## Search over biaxial strain in its plane for the band gap of GeSn2Se6 (single layer)

Calculations with PBEsol in GPAW determine the biaxial strain in its plane at which the band gap of GeSn2Se6 (single layer) comes to 0.371 eV, within 0.004 eV. The available settings are limited to -1, -0.5, 0, +0.5 and +1 %.

The first run, at 0 %, gives 0.332 eV. The first value falls short of the target. A run at −0.5 % is needed to show the direction and yields 0.309 eV. A linear estimate from the last two results puts the target near +0.85 %. The closest setting is +1 %, which gives 0.374 eV. This meets the target of 0.371 eV within the tolerance, and the search stops after three runs.